### Selecting scandium-doped crystals that contain nitrogen by gap between filled and empty levels

Which of 11 scandium-doped crystals that contain nitrogen has a gap between filled and empty levels of 2.7 eV, within 0.1 eV? Candidates are calculated one after another with PBEsol in VASP.

Each candidate's distance to the site's neighbours, taken from earlier calculations, is shown in the following table.

| candidate | crystal structure | defect | mean distance to neighbours (Å) |
|---|---|---|---|
| Al2GaIn3N6 | P3m1 | Sc-doped, cell of 36 atoms | 2.061 |
| Zr3Ge3N8 | R3 | Sc-doped, cell of 28 atoms | 2.096 |
| GaN | wurtzite | Sc-doped, cell of 36 atoms | 2.057 |
| GaAl3N4 | Pm | Sc-doped, cell of 32 atoms | 2.042 |
| Al5Ga3N8 | Pm | Sc-doped, cell of 32 atoms | 2.060 |
| Al2GaN3 | P3m1 | Sc-doped, cell of 48 atoms | 2.034 |
| Al5GaN6 | P3m1 | Sc-doped, cell of 48 atoms | 2.031 |
| SrHfC3N6 | R3 | Sc-doped, cell of 44 atoms | 2.266 |
| GaAlN2 | P3m1 | Sc-doped, cell of 32 atoms | 2.042 |
| AlBN2 | P3m1 | Sc-doped, −2% biaxial strain in the (0001) plane, cell of 32 atoms | 1.947 |
| AlN | wurtzite | Sc-doped, cell of 36 atoms | 2.046 |

Among scandium-doped crystals that contain nitrogen, a larger distance to the site's neighbours has mostly gone with a smaller gap between filled and empty levels in earlier results, and the search uses this to choose.

1. For Sc-doped SrHfC3N6, the first candidate, the calculation gives 0.0 eV.
2. The value is below the target. A candidate with a smaller distance to the site's neighbours, Sc-doped Zr3Ge3N8 at 2.096 Å, gives 0.1 eV.
3. Since the result falls short of the target, Sc-doped AlBN2 follows, its distance to the site's neighbours being smaller at 1.947 Å. The result is 2.8 eV.

That value meets the target of 2.7 eV, so this crystal is the one looked for.